### Finding a crystal with a specified band gap among crystals of space group Cm

The search is for a crystal among 11 crystals of space group Cm whose band gap is 0.774 eV within 0.100 eV. Calculations with r2SCAN in VASP 6.6.1 are done for one candidate at a time. Prior to these calculations, the geometries were relaxed using another method, PBEsol. For each candidate, the mean atomic mass is already available:

| candidate | mean atomic mass (u) |
|---|---|
| MgTi2ZnO6 | 28.14 |
| MnHgTe2 | 127.68 |
| HfSi3Ge2N8 | 37.15 |
| PtSn3Se7S | 94.67 |
| MnIn2AgSe3S | 82.68 |
| Mg2ZnPbTe4 | 103.95 |
| Al5GaAs6 | 54.51 |
| NbVWSe8 | 87.22 |
| LaScTaNbO8 | 48.81 |
| Al6Sb3AsP2 | 55.34 |
| AlGa4InAs6 | 72.52 |

Earlier results for crystals of space group Cm indicate that those with a higher mean atomic mass mostly have a smaller band gap, and the choice was guided by this.

For LaScTaNbO8, taken as the first candidate, 3.550 eV is obtained.

The value is too high. A candidate with a higher mean atomic mass, MnHgTe2 at 127.68 u, was calculated next and yields 0.793 eV.

This is therefore the crystal that was being looked for, with the target of 0.774 eV met within tolerance.